# Searching among crystals that contain bromine for a target band gap

Among 14 crystals that contain bromine, we look for a band gap of 7.275 eV, allowing a tolerance of 0.200 eV. The band gap is computed with G0W0@PBE in VASP, one candidate at a time. The crystal structures had been relaxed with PBEsol before these calculations.

As a guide, the known values of the mean atomic mass are listed below for each candidate.

| candidate | structure | mean atomic mass (u) |
|---|---|---|
| KTlBr2 | P-3m1 | 101 |
| Cs2PdBr6 | Fm-3m | 95 |
| LiBr | zinc blende | 43 |
| NaBr | CsCl type | 51 |
| KAgBr2 | P-3m1 | 77 |
| Rb2SnBr6 | Fm-3m | 85 |
| Na3BrCl2 | I4/mmm | 37 |
| CsSrBrCl2 | P4mm | 74 |
| CdHBrO | P6_3mc | 52 |
| RbBrO3 | R3m | 43 |
| LiBr | CsCl type | 43 |
| CsPbBr3 | cubic perovskite | 116 |
| Li2CuBr3 | P-3m1 | 53 |
| LiBr | wurtzite | 43 |

In crystals that contain bromine, as earlier results show, those with a higher mean atomic mass mostly have a smaller band gap. The search is directed accordingly.

For RbBrO3, the first candidate, the band gap comes out as 6.194 eV. Since the result is too low, the next candidate should have a lower mean atomic mass. We choose Na3BrCl2, with 37 u, and obtain 7.474 eV. The search thus ends with this crystal, which meets the target within the tolerance.